For Al2AsP (P-4m2), the volume per atom depends on strain along [001] under uniaxial stress. The aim is a value of 21.590 Å³, within 0.020 Å³. The calculations are done with GFN1-xTB in tblite. The settings at which a calculation may be performed are restricted to -3, -1.5, 0, +1.5 and +3 %.

The first run is at +1.5 %. It gives 21.545 Å³.

So far the result was too low. It is known that stretching a crystal usually gives it more volume. That pointed to +3 % as the next setting. The run gave 21.648 Å³.

No setting meets the target of 21.590 Å³. The target lies between the results for +1.5 % and +3 %. These two settings are neighbours. Neither result is within the tolerance. The closest is +1.5 %, at 21.545 Å³. A straight line between the two results reaches 21.590 Å³ at about +2.2 %.